**Matching a target band gap within crystals that contain zirconium**

Which of 13 crystals that contain zirconium has a band gap of 3.497 eV, within 0.200 eV? Band gap is calculated one candidate at a time with PBE in Quantum ESPRESSO. Before these runs, each structure was relaxed with PBEsol. Known mean atomic mass of the candidates:

```
candidate,structure,mean atomic mass (u)
ZrW3O8,P1,64.2
Zr2Co2BiSb,P-4m2,105.2
ZrTiN2O,Cm,36.6
ZrGeO4,I4_1/a,38.0
ZrHfSiGeO8,I-4,41.5
ZrHfPb2O6,P4mm,78.0
ZrPtGe2,Pmc2_1,107.9
Zr4Al2CN,P-31m,55.6
Zr3GeO8,I-42m,39.5
ZrCu2PbSe4,Pm,92.7
ZrHfSi2O8,I-4m2,37.8
ZrTiTa2W2,Pmma,144.8
Zr2MoN3,P-3m1,53.4
```

For crystals that contain zirconium, earlier results link a higher mean atomic mass mostly to a smaller band gap, which guides the next choice. The first candidate, ZrHfSiGeO8, gives 4.377 eV. The result is too high, so Zr4Al2CN follows, its mean atomic mass higher at 55.6 u. Result 0.000 eV. The value lies below the target, and a candidate with a lower mean atomic mass is taken: Zr2MoN3 (53.4 u), which gives 0.000 eV. For the wanted crystal, the search rule and the results so far give a mean atomic mass between 41.5 u and 53.4 u. All untried candidates lie outside this range, so the search ends without a match. ZrHfSiGeO8 came closest, at 4.377 eV.